At which biaxial strain in the (001) plane does the in-plane stress of AlIn2Sb2As (F222) reach 2.83 GPa, within 0.30 GPa? Calculations with TPSS in VASP are used to answer this. Calculations are available at -3, -1.5, +1.5 and +3 % and at no other settings.

The search opens with a run at +1.5 %, which gives 1.51 GPa. The value so far is too low. Since more stretching needs more tensile stress, the next setting is +3 %, which gives 2.88 GPa.

Here the result agrees with the target of 2.83 GPa to within the tolerance, and the search closes after two runs. Between the calculated points, interpolation gives about +2.95 % as the setting for exactly 2.83 GPa.